The question is at which biaxial strain in the (110) plane the volume per atom of Si2GeSn (P-4m2) reaches 24.30 Å³, within 0.03 Å³. This can be answered with calculations using PBEsol in GPAW 26.7.0. Only the following settings can be run: -1, -0.5, 0, +0.5 and +1 %.

A first run at -0.5 % comes out at 23.95 Å³. So far the result is too low, and because stretching a crystal usually gives it more volume, the search moves to 0 %. That run gives 24.09 Å³. The change was in the right direction, only too small. Continuing to +1 % gives 24.36 Å³. With the target between the values at 0 % and +1 %, the next setting is +0.5 %. The result is 24.23 Å³. The search ends without a match. Settings +0.5 % and +1 % are neighbours, and their results bracket 24.30 Å³, yet both fall outside the tolerance. Of the two, +1 % comes closest at 24.36 Å³. Interpolating linearly between them puts the target at roughly +0.77 %.

Below is a summary of the runs discussed so far, listed in the order they were done.

| strain (%) | volume per atom (Å³) |
|---|---|
| -0.5 | 23.95 |
| 0 | 24.09 |
| 1 | 24.36 |
| 0.5 | 24.23 |